Aim of this series: the pressure giving Cd5SeS4 (R3m) a volume per atom of 23.91 Å³ within 0.10 Å³, found from runs with Stillinger-Weber in LAMMPS. We could run the calculations at 0, 2, 4 and 6 GPa, and at no other settings.

The first run, at 0 GPa, gave 25.39 Å³. Since the value was too high and pressure lowers the volume per atom, the setting was moved to 2 GPa. That run gave 24.58 Å³.

A linear estimate placed the target at about 3.7 GPa. The run was made at 4 GPa instead, as the nearest possible setting, and gave 23.86 Å³. The search ended here, since the result was inside the tolerance. Total: three runs.